The question is at which pressure the lattice parameter c of Zr2Hf2SeS7 (Cm) reaches 6.91 Å, within 0.02 Å. I answered it with SG4 calculations in VASP 6.6.1. Any run would have to use one of 0, 2, 4 and 8 GPa.

At 0 GPa, the first result is 7.21 Å.

Right now the value is too high. Since pressure usually shortens the lattice parameters, I moved to 4 GPa. The value there is 7.03 Å.

Drawing a straight line through the last two points puts the target near 6.7 GPa. The nearest setting I can use is 8 GPa. It gives 6.90 Å.

This is close enough to 6.91 Å. The search ends after three runs.